For Na2S (antifluorite), we look for the biaxial strain in the (110) plane that gives a volume per atom of 22.0 Å³ within 0.1 Å³. Each run is a calculation with PBEsol in Quantum ESPRESSO. Only the settings -3, -1.5, 0, +1.5 and +3 % can be used in the calculations.

The first run, at 0 %, gives 22.9 Å³. It is known that stretching a crystal usually gives it more volume. With the present value too high, the search therefore continues with -1.5 %, and the result is 22.4 Å³. From the last two runs, a linear estimate gives about -2.7 %. The next run is made at -3 %, the setting closest to it, with the result 21.9 Å³. The result falls within the tolerance, and the search stops after three runs.